Control of band gap in KYS2 (R-3m) by biaxial strain in the (0001) plane

This section searches for the biaxial strain in the (0001) plane that gives KYS2 (R-3m) a band gap of 2.640 eV, with a tolerance of 0.010 eV. All runs use r2SCAN, as implemented in VASP 6.6.1. Structural relaxation was done separately, with PBEsol, before these calculations. The available settings are limited to -1.5, -0.75, 0, +0.75 and +1.5 %.

The first run, at -1.5 %, gives 2.577 eV. Settings on only one side remain after the first run, at an extreme setting, returned a value that is too low. Running -0.75 % next gives 2.638 eV. This run is within the tolerance, and the search concludes after two runs.